For NiO (rock salt), we look for the biaxial strain in the (001) plane that gives a Fermi velocity of 3.657 ×10⁵ m/s, accepting a deviation of 0.003 ×10⁵ m/s. The runs are done with FLEUR at the PBEsol level. The runs can only be carried out at the following settings: -2, -1, 0, +1 and +2 %.

At 0 %, the first calculation gives 3.622 ×10⁵ m/s. That is too low. With one run we cannot tell which way to go, so a second run is made at -2 %. It gives 3.663 ×10⁵ m/s. The runs at -2 % and 0 % lie on either side of the target. A run at -1 %, between them, gives 3.655 ×10⁵ m/s. This lies within the tolerance around the target of 3.657 ×10⁵ m/s, so the search ends after three runs. For reference, interpolation between the runs gives about -1.25 % for exactly 3.657 ×10⁵ m/s.